Adjustment of pressure to obtain a prescribed density for LiPtRhBi (F-43m)

The target is a density of 12.835 g/cm³ for LiPtRhBi (F-43m), with an accepted deviation of 0.050 g/cm³. The required pressure is found from a series of PBE calculations in GPAW 26.7.0. The available settings are limited to 0, 3, 6 and 9 GPa, and no runs are possible at other values.

The initial setting is 9 GPa, for which the calculation gives 13.398 g/cm³. The next setting is 6 GPa, since the value so far is too high and pressure raises the density. The run with 6 GPa returns 13.118 g/cm³. A linear estimate places the target at about 3.0 GPa. Since 3 GPa is the nearest setting available, the next run is made there, with a result of 12.820 g/cm³. With this result inside the tolerance, the search is complete after three runs.